The aim here is to find the biaxial strain in the (0001) plane at which Fe3SiSn (R3m) has a density of 7.253 g/cm³, to within 0.020 g/cm³. The runs were done with PBE in VASP. Bear in mind that we can only look at -1, 0, +1 and +2 %, since those are the settings for which runs can be done here.

At -1 %, the starting point, the result is 7.363 g/cm³.

The value so far is too high. Since stretching a crystal usually lowers its density, the next setting to try is 0 %, which gives 7.252 g/cm³.

This is within the tolerance of the target, so the search stops here after two runs.

Interpolation between the runs gives about -0.01 % as the setting for exactly 7.253 g/cm³.